## Search among films with (11-20) faces that contain sulfur for a wanted ionisation energy

Among 14 films with (11-20) faces that contain sulfur, we looked for a crystal with an ionisation energy of 4.6 eV, within 0.1 eV. Each candidate was calculated separately with LDA in SIESTA. All structures used here had first been relaxed with PBE.

For each candidate, the band gap was available from previous calculations. These values are listed here.

```json
[
  {"candidate": "SnPbSeS(11-20)", "crystal structure": "R3m", "film": "8.5 Å", "band gap (eV)": 1.00},
  {"candidate": "ZnHg2SeS2(11-20)", "crystal structure": "P3m1", "film": "8.3 Å", "band gap (eV)": 1.18},
  {"candidate": "Pb2SeS(11-20)", "crystal structure": "R-3m", "film": "8.6 Å", "band gap (eV)": 1.17},
  {"candidate": "Zn2SeS(11-20)", "crystal structure": "–", "film": "8 Å, S at the surface", "band gap (eV)": 2.28},
  {"candidate": "Y2Al2SO5(11-20)", "crystal structure": "–", "film": "11 Å, S at the surface", "band gap (eV)": 3.02},
  {"candidate": "CdHgS2(11-20)", "crystal structure": "P3m1", "film": "6.3 Å", "band gap (eV)": 1.78},
  {"candidate": "Cd2SeS(11-20)", "crystal structure": "P3m1", "film": "4.3 Å", "band gap (eV)": 2.38},
  {"candidate": "Zn3Se2S(11-20)", "crystal structure": "P3m1", "film": "6.0 Å", "band gap (eV)": 2.22},
  {"candidate": "NaS(11-20)", "crystal structure": "P6_3/mmc", "film": "11.3 Å", "band gap (eV)": 1.07},
  {"candidate": "AlInS3(11-20)", "crystal structure": "R3c", "film": "6.4 Å", "band gap (eV)": 1.06},
  {"candidate": "LiNbS3(11-20)", "crystal structure": "R3c", "film": "9.5 Å", "band gap (eV)": 1.09},
  {"candidate": "MgZn4S5(11-20)", "crystal structure": "R3m", "film": "3.9 Å", "band gap (eV)": 3.16},
  {"candidate": "Mg3Se2S(11-20)", "crystal structure": "P3m1", "film": "6.2 Å", "band gap (eV)": 2.59},
  {"candidate": "Zn3Cd2SeS4(11-20)", "crystal structure": "R3m", "film": "4.0 Å", "band gap (eV)": 2.62}
]
```

Earlier results for films with (11-20) faces that contain sulfur showed that those with a larger band gap mostly had a higher ionisation energy, and this guided the choice of candidates.

The first candidate was Mg3Se2S(11-20), whose ionisation energy came out at 6.0 eV. That was too high, so a crystal with a smaller band gap came next: ZnHg2SeS2(11-20), whose band gap was 1.18 eV. It gave 6.0 eV. Because the last result was too high, SnPbSeS(11-20), with a smaller band gap of 1.00 eV, was calculated next and gave 4.7 eV. This was the crystal in question, found after three runs.